Finding the biaxial strain in the (0001) plane that gives NbReMo2S8 (P3m1) a chosen in-plane stress

We want the biaxial strain in the (0001) plane at which NbReMo2S8 (P3m1) has an in-plane stress of 3.29 GPa, with a tolerance of 0.70 GPa. Each run is a rev-vdW-DF2 calculation in VASP 6.6.1. For this question, the set of allowed settings is fixed: -3, -1.5, +1.5 and +3 %.

Starting at -3 %, the calculation gives -6.62 GPa. At this point the result is too low. It is known that more stretching needs more tensile stress. Applying this, the next setting is -1.5 %, and the run gives -3.40 GPa.

A linear estimate from the last two runs puts the target near +1.6 %. We use the closest available setting, +1.5 %. It gives 3.36 GPa. No further runs are needed, because this value is within the tolerance. In total, the search took three runs.